### Which of the films that contain rhodium has the wanted net spin moment per atom

PBE calculations in VASP 6.6.1 are run one candidate at a time to find which of 14 films that contain rhodium has a net spin moment per atom of 0.959 μB, within 0.040 μB. Values of the density of states near the Fermi level from earlier calculations are collected below for all candidates.

```
candidate,crystal structure,film,DOS within 0.2 eV of the Fermi level (states/eV per atom)
NiRhIr(0001),–,"13 Å, Rh at the surface",1.45
PtRh(111),–,"9 Å, Rh at the surface",1.99
Co3Ag2Rh(11-20),–,"8 Å, Rh at the surface",1.29
Co5Rh2(111),–,"14 Å, Rh at the surface",1.27
FeRh(110),CsCl type,8.5 Å,0.86
Pd3Pt5Rh2(101),–,"11 Å, Rh at the surface",1.93
Co4NiRh2(100),Imm2,5.2 Å,1.30
PdPtRh(0001),–,"14 Å, Pt at the surface",2.02
CoRh(10-10),R-3m,5.3 Å,1.57
NiRh2(001),–,"12 Å, Ni at the surface",1.66
Co2Pt3Rh(101),P4/mmm,7.9 Å,1.48
CoRh2(001),–,"12 Å, Co at the surface",1.45
FeRh2Sb(100),I4/mmm,4.0 Å,1.17
CuPdRh(0001),–,"14 Å, Cu at the surface",1.53
```

Earlier results for films that contain rhodium show that those with a higher density of states near the Fermi level mostly have a smaller net spin moment per atom, and this guides the choice.

First, PdPtRh(0001) is calculated, giving 0.103 μB. Too low. Next comes CuPdRh(0001), whose density of states near the Fermi level is lower at 1.53 states/eV per atom, and it gives 0.280 μB. Co5Rh2(111) follows, as its density of states near the Fermi level of 1.27 states/eV per atom is lower and the last result was too low. The result is 1.321 μB. From a linear estimate through the last two results, the target lies near a density of states near the Fermi level of 1.36 states/eV per atom. The closest remaining candidate is Co4NiRh2(100), at 1.30 states/eV per atom, giving 1.388 μB. Co4NiRh2(100) moved the result away from the target. Density of states near the Fermi level is evidently not the only factor, and the search continues. Since the result is too high, Co2Pt3Rh(101) is chosen for its higher density of states near the Fermi level (1.48 states/eV per atom). It gives 0.967 μB. This is within the tolerance of the target, so this crystal is the one sought.